A minimum direct gap of 5.0 eV, within 0.2 eV, is to be found among 11 crystals of three elements. Calculations with r2SCAN+D3(BJ) in GPAW are carried out for one candidate at a time. Relaxation of the crystal structures had been carried out with PBE before the present calculations were made.

The following table gives the mean atomic mass of the candidates, which is available before any calculation is made.

```
candidate	structure	mean atomic mass (u)
K2SiF6	Fm-3m	24.5
BaCd2P2	P-3m1	84.8
MgZnO2	P4/mmm	30.4
CdSeO4	Cmcm	42.6
NaSbF4	R-3m	36.8
AlIn5N6	P3m1	57.1
K2CuAs	Cmcm	54.2
SrCdF4	P4/mmm	46.0
SiGeO4	C2	27.5
AlGa2As3	P6_3mc	65.2
Ga3AlN4	P-43m	36.5
```

The selection makes use of the observation, from earlier results for crystals of three elements, that a higher mean atomic mass is mostly accompanied by a smaller minimum direct gap.

The first candidate is Ga3AlN4, for which a minimum direct gap of 2.7 eV is obtained. To raise the result, a crystal with a lower mean atomic mass is required, and SiGeO4, with 27.5 u, is selected. It gives 4.9 eV. This crystal meets the target of 5.0 eV within the tolerance and is thus the one that was sought. The search required two runs.